The question is at which biaxial strain in the (100) plane the density of TiMoN2 (Cc) reaches 7.064 g/cm³, within 0.010 g/cm³. Calculations with r2SCAN in VASP provide the answer. Calculations are available only at -1.5, -0.75, 0, +0.75 and +1.5 %, so the search is confined to these settings.

The first calculation, at -0.75 %, gives 7.245 g/cm³. Because stretching a crystal usually lowers its density, a result that is too high points to the side of the range where 0 % lies, and the run at that setting gave 7.195 g/cm³. From the last two runs, a linear estimate puts the target at roughly +1.97 %. The closest setting that can be used is +1.5 %, where the value is 7.070 g/cm³. This is close enough to the target of 7.064 g/cm³, and the search ended after three runs.